The question is which of 12 crystals of the CsCl type reaches a maximum zone-centre phonon frequency without LO shift of 94 cm⁻¹, give or take 7 cm⁻¹. Each candidate gets its own PET-OMat-S calculation in UPET.

Let's start from what we have: the bulk modulus of every candidate, known from earlier calculations.

| candidate | bulk modulus (GPa) |
|---|---|
| FeRu | 183 |
| YZn | 55 |
| BeNi | 185 |
| MnFe | 221 |
| AgPb | 47 |
| TiRu | 206 |
| CuPd | 151 |
| LaAg | 48 |
| InPt | 132 |
| LaMg | 32 |
| CaCd | 29 |
| FeCo | 179 |

So to pick the next candidate, we lean on what earlier results show for crystals of the CsCl type: those with a higher bulk modulus mostly have a higher maximum zone-centre phonon frequency without LO shift. The first candidate is MnFe, which gives 260 cm⁻¹. Too high. Next is InPt, whose bulk modulus is lower at 132 GPa, and it gives 117 cm⁻¹. Since the result is above the target, we pick LaAg with its lower bulk modulus of 48 GPa. That gives 95 cm⁻¹. So the search stops here: this crystal is the one, found after three runs.